Which biaxial strain in the (001) plane gives CdGeAs2 (I-42d) a mean nearest-neighbour distance of 2.4910 Å, within 0.0007 Å, is determined here by calculations with SCAN in VASP. Runs could be performed at -0.75, 0, +0.75 and +1.5 % and at no other settings.

The search begins at 0 %, which gives 2.4956 Å. The value so far was too high. Since stretching a crystal usually moves its atoms apart, the next run moved to −0.75 %, which gave 2.4906 Å. This meets the target: at −0.75 % the value is 2.4906 Å, after two runs in all.